Crystals of space group P3m1 with a chosen density of states near the Fermi level

Among 16 crystals of space group P3m1, one is wanted with a density of states near the Fermi level of 0.249 states/eV per atom, give or take 0.020 states/eV per atom. The density of states near the Fermi level comes from r2SCAN+rVV10 calculations in VASP 6.6.1, run for one candidate at a time. The structures used here come from an earlier relaxation with rev-vdW-DF2. Below is the mean atomic mass of each candidate, known beforehand.

| candidate | mean atomic mass (u) |
|---|---|
| TaSi3Ge2C2 | 54.31 |
| SiGe2C3 | 34.90 |
| Hg2SnTe2Se | 142.34 |
| Re2Te2SeS | 123.11 |
| SnTeSe | 108.43 |
| ReWTe2Se2 | 130.53 |
| TaReSe2S2 | 98.20 |
| Sn2Te3S | 108.71 |
| HfWS4 | 81.76 |
| WPbSe2S2 | 102.18 |
| HfNbSnSe6 | 95.99 |
| GePb2C3 | 87.18 |
| TaMoSeS3 | 75.34 |
| VPtSnSe6 | 93.17 |
| Ti2PtSe4S2 | 74.54 |
| NbGe2AsTe5 | 105.68 |

As a guide, earlier results show that crystals of space group P3m1 with a higher mean atomic mass mostly have a higher density of states near the Fermi level. The first crystal calculated is HfNbSnSe6. Its density of states near the Fermi level is 0.283 states/eV per atom. That is above the target. Next comes VPtSnSe6, with a lower mean atomic mass of 93.17 u, and it gives 0.336 states/eV per atom. With VPtSnSe6, the result went the wrong way. The mean atomic mass alone does not decide the outcome, and the search carries on. Since the result is above the target, a crystal with a lower mean atomic mass comes next. HfWS4, at 81.76 u, gives 0.251 states/eV per atom. That matches 0.249 states/eV per atom within the tolerance, so this crystal is the one sought, found after three runs.